Among 10 crystals of four elements, I searched for one with an effective electron mass of 0.103 mₑ, within 0.020 mₑ. The calculations used r2SCAN in the unnamed plane-wave code, one candidate per run. From earlier calculations we have the band gap for each candidate:

| candidate | structure | band gap (eV) |
|---|---|---|
| Cd6TeSe3S2 | P2 | 0.5 |
| La2GaAg3O6 | C2/m | 2.4 |
| Zn3CdSe2S2 | P3m1 | 1.8 |
| Cs2GePbI6 | Fm-3m | 1.2 |
| Mg2SiGeN4 | I-4 | 4.0 |
| AlGaIn4P6 | P3m1 | 1.1 |
| LaLuAl2O6 | P4/mmm | 3.8 |
| Al4GaIn7N12 | P3m1 | 0.8 |
| HfPbBi2O6 | Pmm2 | 1.3 |
| Ti2SnPb3O9 | Pmm2 | 2.5 |

Earlier results for crystals of four elements show that those with a larger band gap mostly have a larger effective electron mass. I used that to choose among the candidates. Cs2GePbI6 came first. Its effective electron mass is 0.146 mₑ. The result is above the target. I moved to a crystal with a smaller band gap, AlGaIn4P6 with 1.1 eV. It comes out at 0.142 mₑ. That is too high. So the next candidate has a smaller band gap: Al4GaIn7N12, at 0.8 eV. It gives 0.116 mₑ. So this is the crystal that meets 0.103 mₑ.